This section searches for the pressure at which Sn (I4_1/amd) has a mean nearest-neighbour distance of 2.9878 Å, within 0.0030 Å. The runs use PBEsol in GPAW. No values are stored for settings other than 0, 1.5, 3 and 4.5 GPa.

The search opens with a run at 4.5 GPa, which gives 2.9465 Å.

It is known that pressure usually brings the atoms closer together. With the current value too low, the next setting is 3 GPa, and it gives 2.9657 Å.

The last two runs, joined by a straight line, point to about 1.3 GPa. The nearest setting available is 1.5 GPa, and it gives 2.9871 Å.

With the target of 2.9878 Å met within the tolerance, the search ends.